The aim is to find a crystal among 12 crystals that contain aluminium whose formation energy is −1.32 eV/atom, accurate to 0.10 eV/atom. Candidates are run one at a time with PBEsol in VASP. We already have the volumes per atom of all the candidates from earlier work:

| candidate | volume per atom (Å³) |
|---|---|
| AlRe2 (I4/mmm) | 14.11 |
| LaLu5ScAlO12 (Cm) | 13.03 |
| Zn3AlRh4 (Im-3m) | 13.14 |
| HfAlPd2 (P4/mmm) | 15.60 |
| LaZrAl8 (C2/m) | 19.38 |
| AlIn6Sb2As5 (Cm) | 29.11 |
| AlInO3 (Imma) | 9.99 |
| Y2Al3GaN6 (P1) | 12.54 |
| Mg2Sc3AlO8 (R-3m) | 11.30 |
| AlGaS5 (I-4) | 20.00 |
| Ta2AlRhO8 (Imm2) | 10.70 |
| AlNiCu (I4mm) | 11.72 |

Among crystals that contain aluminium, a larger volume per atom has mostly gone with a higher formation energy in earlier results. We use this to choose the next candidate.

A first calculation, for Mg2Sc3AlO8, yields a formation energy of −3.27 eV/atom.

Since the value is too low, a crystal with a larger volume per atom comes next. That is LaZrAl8, at 19.38 Å³, and it yields −0.19 eV/atom.

The last two results, taken on a straight line, reach the target at a volume per atom of approximately 16.42 Å³. The candidate closest to this value is HfAlPd2 (15.60 Å³), for which the result is −0.79 eV/atom.

From a straight line through the last two results, the volume per atom we want is about 12.26 Å³. The nearest remaining candidate is Y2Al3GaN6 (12.54 Å³), giving −1.38 eV/atom.

The calculation for Y2Al3GaN6 gives −1.38 eV/atom, which meets the target, so the search ends here after four runs.